### A wanted effective electron mass for Li2AsPS6 (Cm): finding the right biaxial strain in the (100) plane

For Li2AsPS6 (Cm), an effective electron mass of 2.21 mₑ is wanted, with a tolerance of 0.01 mₑ. The biaxial strain in the (100) plane is changed from run to run, and the effective electron mass is calculated each time with r2SCAN in VASP 6.6.1. It should be kept in mind that runs are possible at 0, +1, +2 and +3 % and at no other settings.

A value of 2.39 mₑ is found in the first run, which is made at 0 %. The first run was made at an end of the range, and the value obtained was too high. Only the settings on one side therefore remain, so +2 % is tried next. It gives 2.22 mₑ. The result is close enough to the target, 2.21 mₑ, and no further runs are needed. In total, two runs were made.